We calculate the band gap of 11 crystals that contain magnesium one after another, with r2SCAN in VASP, until one lands within 0.200 eV of 3.133 eV. All structures were relaxed with PBEsol before these calculations.

The following list shows the mean atomic mass, known for all candidates.

```
candidate            mean atomic mass (u)
LiMgGa2Ge2 (P3m1)                      53
MgSiN2 (I-42d)                         20
Mg2SiSnN4 (Pc)                         31
MgZn2S3 (C222)                         42
SrMg2As2 (P-3m1)                       57
Mg4ZnCd3Te8 (R3m)                      95
MgZn2O3 (P6_3mc)                       34
MgZn2CdGe2O8 (Imm2)                    39
MgScPtSi (P6_3mc)                      73
MgGeO3 (R-3)                           29
MgSiO3 (Pnma)                          20
```

Earlier results for crystals that contain magnesium show a trend: as the mean atomic mass grows, the band gap mostly falls. This trend steers the choice of the next candidate.

The first calculation treats MgSiN2 and yields 4.048 eV. Since the value is too high, we choose MgGeO3, whose mean atomic mass is higher at 29 u. Its result is 4.675 eV. The result for MgGeO3 moves away from the target, against the rule of thumb, so the mean atomic mass does not decide everything. Since the value is too high, we choose MgZn2S3, whose mean atomic mass is higher at 42 u. Its result is 3.117 eV. That is within the tolerance, so this crystal is the one sought. The search stops here.